# Exercise: finding a wanted maximum zone-centre phonon frequency without LO shift among crystals that contain potassium

Our target is a maximum zone-centre phonon frequency without LO shift of 259.43 cm⁻¹, with a tolerance of 20.00 cm⁻¹. The candidates are 11 crystals that contain potassium. We compute their maximum zone-centre phonon frequencies without LO shift one by one with PET-MAD-S 1.6 in UPET. The table lists the volume per atom of each candidate. These values come from earlier calculations.

\begin{tabular}{lrr}
\hline
candidate & structure & volume per atom (Å³) \\
\hline
KGaF4 & I-4m2 & 15.70 \\
K3Sb & P6\_3/mmc & 43.24 \\
K2InAs & P6\_3/mmc & 32.12 \\
KTaO3 & cubic perovskite & 12.74 \\
K4ZnAs2 & R-3m & 36.22 \\
KAgSnF6 & F-43m & 18.48 \\
KScF4 & I-4m2 & 16.14 \\
KCl & rock salt & 31.07 \\
K4BrCl3 & R-3m & 32.26 \\
K2HgAs & P6\_3/mmc & 31.48 \\
K2LiAs & P6\_3/mmc & 29.73 \\
\hline
\end{tabular}

Earlier results for crystals that contain potassium show a trend. Those with a larger volume per atom mostly have a lower maximum zone-centre phonon frequency without LO shift. We use this to guide the choice.

The search begins with KGaF4, which gives 626.49 cm⁻¹. We are above the target. We therefore move to a larger volume per atom. The candidate K2InAs has 32.12 Å³ and gives 134.19 cm⁻¹. The linear estimate gives a volume per atom of 27.94 Å³. The best match left is K2LiAs, at 29.73 Å³. The calculation gives 272.52 cm⁻¹. The result agrees with the target 259.43 cm⁻¹ within the tolerance. The search ends with this crystal after three runs.